We want to find the biaxial strain in the (0001) plane at which Sc5Al2N7 (R-3m) has a density of 4.09 g/cm³, give or take 0.01 g/cm³. To find it, we run PBE calculations in VASP 6.6.1. The available settings are limited to 0, +0.5, +1 and +1.5 %.

At 0 %, the first calculation yields 4.19 g/cm³. Our current value is too high, and stretching a crystal usually lowers its density. The search therefore moves to +0.5 %, which gives 4.16 g/cm³. A linear estimate from the last two runs points to about +1.67 %. The nearest setting we can use is +1.5 %, and it gives 4.09 g/cm³. The result is close enough to the target, so we are done after three runs.